We want to find the share of Ti replaced by Zr at which HfTi3O8 (C2/m) has a lattice parameter c of 4.80 Å, give or take 0.01 Å. To get there, we run AM05 in VASP 6.6.1. Keep in mind that the choices are 0, 33.3, 66.7 and 100 %. We can't do a run at any other setting.

First try: 0 %, which gives 4.66 Å. Too low on the first try, and that was at the end of the range, so there is nothing further in that direction. We go to 33.3 %, which comes out at 4.74 Å. If you draw a straight line through the last two points, it reaches the target near 58 %. So we go to 66.7 %, the closest available, and get 4.80 Å. That does it: at 66.7 % we get 4.80 Å, which meets the target of 4.80 Å after three runs.